**Target density of ZnTe (wurtzite): scan over pressure**

At which pressure does the density of ZnTe (wurtzite) come to 5.88 g/cm³, within 0.02 g/cm³? Runs with PBEsol in VASP 6.6.1 were made to find out. Only the settings 0, 1.5, 3 and 4.5 GPa were available for the runs.

At 0 GPa, the first run gave 5.73 g/cm³. The next setting, 1.5 GPa, was chosen on the side indicated by the fact that pressure raises the density, as the value so far was too low. It gave 5.89 g/cm³. The result fell within the tolerance, and no further runs were needed.